The task is to find the biaxial strain in the (0001) plane at which InSe (R3m) has a density of 5.485 g/cm³, to within 0.007 g/cm³, using calculations with PBE+D3(BJ) in VASP 6.6.1. You are limited to the settings -0.75, 0, +0.75 and +1.5 %, and no runs can be made at values in between.

The first calculation, at +0.75 %, yields 5.437 g/cm³. Our current result is too low, and we know that stretching a crystal usually lowers its density. This tells us which side of the range to search, and the next run, with -0.75 %, gives 5.537 g/cm³.

Fitting a straight line through the last two runs, we expect the target at about +0.03 %, so the next run is at 0 %, the nearest possible setting. It gives 5.487 g/cm³. This lies within the tolerance of the target, so the search ends here.